This section records a search for the pressure at which the static permittivity of RbLuAsI (R3m) equals 11.01 to within 0.05. All runs used PBEsol in the unnamed plane-wave code. Only the settings 0, 1, 2 and 4 GPa are open to calculation here.

A first calculation at 4 GPa gives 10.80. The first run was at an extreme setting and gave a value that was too low. Only settings on one side of it remain, so I continued with 1 GPa, which gives 11.28. A straight line through the two latest runs points to about 2.7 GPa. The nearest available setting is 2 GPa, where I obtained 11.03. With this result the search is finished, after three runs in total.